We want to find which of 10 cadmium-doped crystals that contain nickel has a change in volume per atom of 2.5 %, within 0.1 %. We calculate the change in volume per atom for one candidate at a time with PET-OMat-S in UPET.

Earlier calculations give the distance to the site's neighbours of each candidate, as listed below.

```
candidate,crystal structure,defect,mean distance to neighbours (Å)
Al2NiAgRu,I4mm,"Cd-doped, cell of 25 atoms",2.9135
AlNi7,Fm-3m,"Cd-doped, cell of 32 atoms",2.5760
Zn2NiPd,Pmmm,"Cd-doped, cell of 32 atoms",2.7665
Al5Ni3,C2/m,"Cd-doped, cell of 32 atoms",2.7485
Ni,fcc,"Cd-doped, cell of 27 atoms",2.5618
InNi3Bi,P-6m2,"Cd-doped, cell of 30 atoms",2.7844
LaMgNi4,F-43m,"Cd-doped, cell of 24 atoms",3.0035
NiPd5,P-3m1,"Cd-doped, cell of 24 atoms",2.8108
Ti3NiCu2S8,R-3m,"Cd-doped, cell of 28 atoms",2.4646
NiPd2RuGe2,P-4m2,"Cd-doped, cell of 24 atoms",2.9835
```

Earlier results for cadmium-doped crystals that contain nickel show that those with a larger distance to the site's neighbours mostly have a smaller change in volume per atom. I use this to guide the choice. Our first calculation treats Cd-doped Al5Ni3 and gives a change in volume per atom of 1.7 %. To raise the result, we look for a crystal with a smaller distance to the site's neighbours. Cd-doped AlNi7, at 2.5760 Å, gives 1.9 %. Because the result is too low, we move to a smaller distance to the site's neighbours and choose Cd-doped Ti3NiCu2S8 (2.4646 Å). Its result is 3.5 %. We fit a straight line to the last two results and obtain a distance to the site's neighbours of about 2.5342 Å for the target. The closest remaining candidate, Cd-doped Ni with 2.5618 Å, gives 3.0 %. The search toward the target of 2.5 % ends without a match. Based on the results and the rule I follow, the distance to the site's neighbours should lie between 2.5618 Å and 2.5760 Å, but none of the candidates I have not yet tried falls there. The closest value belongs to Cd-doped Ni: 3.0 %.